The aim here is to find the share of Ga replaced by Al at which GaAs (wurtzite) has a band gap of 1.693 eV, to within 0.060 eV. The runs were done with PBEsol in GPAW. Calculations are available only at the following settings: 0, 16.7, 50, 83.3 and 100 %.

Starting from 50 %, the first result is 1.005 eV.

The value is below the target. With only one point the direction is not yet known, so we tried 16.7 % next and got 0.563 eV.

That step took the value the wrong way. A run on the other side, at 83.3 %, yields 1.274 eV.

Still short of the target, though in the right direction. A run further along, at 100 %, yields 1.653 eV.

That meets the target within the tolerance, which ends the search after four runs.

The following table gathers the runs described above, listed in the sequence in which they were made.

```
share replaced (%)  band gap (eV)
50                          1.005
16.7                        0.563
83.3                        1.274
100                         1.653
```